We now use VASP 6.6.1 and PBE to find out at what biaxial strain in the (0001) plane the band gap of GaInAsP (R3m) comes to 0.230 eV, allowing a tolerance of 0.004 eV. Each calculation has to use one of the settings listed here: -2, -1, 0 and +1 %.

The first run, at +1 %, gives 0.147 eV. As the first run was made at an end of the range and fell short, there is just one direction left to explore. Trying 0 % gives 0.154 eV. We are getting closer, but not yet there. Going further, to -1 %, gives 0.192 eV. A linear estimate from the last two runs points to about -2.0 %. The nearest setting we can use is -2 %, and it gives 0.231 eV. This is near enough to 0.230 eV, so we stop after four runs.